Finding the thickness of a hydrogen-capped film with (110) faces that gives SiGe (zinc blende) a chosen band gap

The question is at which thickness of a hydrogen-capped film with (110) faces the band gap of SiGe (zinc blende) reaches 2.44 eV. A tolerance of 0.06 eV is allowed. Calculations with r2SCAN in VASP answer it. A separate relaxation with PBEsol gave the crystal structures. The search is limited to the settings 3.9, 5.9, 7.8 and 9.8 Å.

We start at 9.8 Å. The result is 1.32 eV.

An extreme setting was tried first. The value there is too low. Only one direction is left open. Setting 7.8 Å is run next. It yields 1.49 eV.

The value moved toward the target but fell short of it. We go further, to 3.9 Å. The result is 2.43 eV.

The target of 2.44 eV is met within the tolerance. The search stops here.